The question was which of 10 crystals that contain oxygen has a band gap of 1.2 eV, within 0.2 eV. The band gap had to be calculated with PBE+D3(BJ) in the unnamed code for one candidate at a time. The table below lists the volume per atom of each candidate, as known from earlier calculations.

| candidate | structure | volume per atom (Å³) |
|---|---|---|
| BaTiO3 | Amm2 | 13.0 |
| Li2O | antifluorite | 7.7 |
| BaTiO3 | R3m | 13.0 |
| Al2O3 | R-3c | 8.6 |
| SnO | Pmn2_1 | 18.7 |
| CaC4O4 | I4_1/amd | 13.7 |
| BaO | rock salt | 21.1 |
| SiO2 | Ibam | 13.0 |
| CrO2 | P-6m2 | 10.3 |
| HCO2 | Pbca | 9.8 |

For crystals that contain oxygen, earlier results indicate that the band gap is mostly smaller where the volume per atom is larger. The choice of candidates followed this. I began with HCO2, whose band gap came out as 3.2 eV. This value is too high. A larger volume per atom was called for, so I chose CaC4O4, at 13.7 Å³, which gave 3.8 eV. This went against the rule of thumb: with CaC4O4, the value moved further from the target. Evidently the volume per atom is not the only factor, and I continued. As the value was too high, I moved to SnO, whose volume per atom of 18.7 Å³ is larger. It gave 1.3 eV. This is the crystal sought. The search took three runs in total.